**Crystals of space group C2/m: search for a given maximum zone-centre phonon frequency without LO shift**

Among 13 crystals of space group C2/m, we looked for a maximum zone-centre phonon frequency without LO shift of 377 cm⁻¹ to within 20 cm⁻¹, calculating one candidate at a time with PET-OMAD-S in UPET 0.3.1.

The table below lists the mean nearest-neighbour distance of each candidate, taken from earlier calculations.

| candidate | mean nearest-neighbour distance (Å) |
|---|---|
| SrCaCd4P4 | 2.6800 |
| AlNi | 2.4405 |
| YSc2AlN4 | 2.1869 |
| Sc5AlN6 | 2.1752 |
| Zn4TeSe2S | 2.5526 |
| Sc2AlInN4 | 2.1555 |
| Sc2BN3 | 1.8890 |
| Sc5GaN6 | 2.1963 |
| Sc5InN6 | 2.2173 |
| In2Au3Sn | 2.7862 |
| NbReSi4 | 2.6164 |
| ZrNb7N8 | 2.1749 |
| Ta2Nb3WC6 | 2.1985 |

Earlier results had shown that, for crystals of space group C2/m, the mean nearest-neighbour distance and maximum zone-centre phonon frequency without LO shift mostly move in opposite directions, a larger mean nearest-neighbour distance going with a lower maximum zone-centre phonon frequency without LO shift. This informed the choice. A first calculation for Sc5AlN6 gave 680 cm⁻¹. Too high. The next candidate, Zn4TeSe2S, had a larger mean nearest-neighbour distance of 2.5526 Å and came out at 210 cm⁻¹. Joining the last two results by a straight line gave a mean nearest-neighbour distance of about 2.4185 Å. We took AlNi, the nearest remaining candidate at 2.4405 Å, and got 388 cm⁻¹. The result was within the tolerance, and the search ended with this crystal.